YTl (CsCl type) and the share of Tl replaced by Mg needed for a target transverse speed of sound

At which share of Tl replaced by Mg does the transverse speed of sound of YTl (CsCl type) reach 2.0 km/s, within 0.1 km/s? Calculations with PBEsol in Quantum ESPRESSO answer this. We can compute the crystal only at 0, 33.3, 66.7 and 100 %.

The first run, at 100 %, gives 2.5 km/s. No setting lies past the first one, and that first run gives a value that is too high. The search therefore turns to the remaining side and tries 66.7 %, which produces 2.3 km/s. The change moved the result toward the target but not all the way. A run at 33.3 % gives 2.0 km/s. This one is within the tolerance, and the search finishes.